## Finding the strain along [010] under uniaxial stress at which Ba2ZrTiO6 (P4/mmm) reaches a target volume per atom

Calculations with PBEsol in the unnamed code determine at which strain along [010] under uniaxial stress the volume per atom of Ba2ZrTiO6 (P4/mmm) reaches 13.76 Å³ within 0.01 Å³. Computations were restricted to 0, +1, +2 and +3 %.

At 0 %, the first run yields 13.54 Å³. +1 % is chosen next because the value is too low and stretching a crystal usually gives it more volume. It gives 13.61 Å³. A straight line through the last two runs reaches the target at about +3.1 %. The nearest available setting, +3 %, gives 13.76 Å³. The target of 13.76 Å³ is thus met within tolerance, after three runs.